Among 13 crystals of space group Cm, a crystal with an entropy at 298 K of 36.24 J/(K·mol of atoms), within 1.00 J/(K·mol of atoms), is sought. Calculations with PET-OMAD-S in UPET are carried out for one candidate after another. The following table lists the candidates together with their volume per atom, taken from earlier calculations.

```
candidate,volume per atom (Å³)
Ga3InN4,12.38
Ba2Mg4Bi3As,31.62
Ba2AlGaSi2H2,20.17
NbAsP,16.71
Al2GaAs2P,21.96
Mg4Te3Se,31.39
B2PN,8.65
Al3SbAsP,23.89
MgCd3Te4,34.04
Ca2MgCd3Sb4,27.75
Cd4Te3S,31.68
MgZnSe2,24.23
Na2In2SeS3,21.53
```

A trend known from earlier results for crystals of space group Cm was used: a larger volume per atom mostly goes with a higher entropy at 298 K. Al2GaAs2P is calculated first. An entropy at 298 K of 28.32 J/(K·mol of atoms) is obtained. With the result too low, Ca2MgCd3Sb4 is taken next, as its volume per atom of 27.75 Å³ is larger. It gives 43.38 J/(K·mol of atoms). A straight line through the last two results puts the target at a volume per atom of about 25.00 Å³. Of the remaining candidates, MgZnSe2 comes closest with 24.23 Å³, and it gives 35.75 J/(K·mol of atoms). The target of 36.24 J/(K·mol of atoms) is matched within the tolerance by this crystal, and the search was closed after three runs.